Runs with LDA in SIESTA 5.4.2 are used to locate the strain along [1-100] under uniaxial stress at which the volume per atom of BN (P6_3/mmc) equals 8.71 Å³, within 0.01 Å³. Settings that can be run are limited to 0, +1.2, +2.4 and +3.6 %.

Initial setting 0 %. Result: 8.63 Å³. Value too low at this point. Because stretching a crystal usually gives it more volume, the correction points toward +2.4 %. Run at +2.4 %: 8.79 Å³. Straight-line estimate: +1.2 %. Next run at the nearest available setting, +1.2 %. Result 8.71 Å³. The target was 8.71 Å³, and this result is within tolerance. Done.